We want a formation energy of −1.574 eV/atom for SnS2 (Fd-3m), within 0.060 eV/atom. The setting to change is the share of S replaced by O. All runs are PBEsol calculations in VASP. We can only run the calculation at 0, 12.5, 50, 75 and 100 %. No other settings are available.

The first setting is 12.5 %. It gives −0.552 eV/atom. This lies above the target. A second run at 0 % shows the direction. It gives −0.432 eV/atom. That step made things worse. We go the other way, to 50 %, which gives −0.979 eV/atom. The last step went the right way, but not far enough. So we go on to 100 %. It gives −1.561 eV/atom. The result lies within the tolerance of the target value. We stop.